# The strain along [010] under uniaxial stress at which Cs2Cu2Br3Cl3 (Cm) reaches a target mean nearest-neighbour distance

The aim is to find the strain along [010] under uniaxial stress at which the mean nearest-neighbour distance of Cs2Cu2Br3Cl3 (Cm) reaches 2.6992 Å, to within 0.0010 Å. The mean nearest-neighbour distance is calculated with SevenNet-0+D3(BJ) in SevenNet 0.13.0. Calculations are available only at the following settings: -0.8, 0, +0.8 and +1.6 %.

Starting at 0 %, the result is 2.6792 Å.

Because stretching a crystal usually moves its atoms apart, a value that is too low points the search towards +1.6 %, where the result is 2.6988 Å. That is close enough to 2.6992 Å, and no further runs are made. In total two runs were needed.